We seek the biaxial strain in the (010) plane for which the calculated effective hole mass of SiGeP2O (P2_1) equals 0.715 mₑ within 0.005 mₑ. All runs use PBEsol in VASP. Calculations are available only at the following settings: 0, +0.5, +1 and +1.5 %.

The first run, at 0 %, gives 0.648 mₑ. An extreme setting was used first, and the value it produced is below the target. Because no setting lies further out, the search proceeds inward to +1 %, which gives 0.712 mₑ. Since this value is within the tolerance, no further run is needed. In total, the search took two runs.